## Adjustment of the volume per atom of CaS (rock salt) by strain along [001] under uniaxial stress

This entry records the search for the strain along [001] under uniaxial stress at which the volume per atom of CaS (rock salt) reaches 22.692 Å³, within 0.030 Å³. Each run is a PBEsol calculation performed in Quantum ESPRESSO. Calculations are available only at the following settings: -1.2, 0, +1.2 and +2.4 %.

The first run, at -1.2 %, gives 22.135 Å³. So far the result is too low. It is known that stretching a crystal usually gives it more volume. The search therefore moves to 0 %, which yields 22.326 Å³. Linear estimation from the two latest results suggests a setting of about +2.3 %. The nearest one available, +2.4 %, returns 22.711 Å³. With this result inside the tolerance, the search is complete after three runs.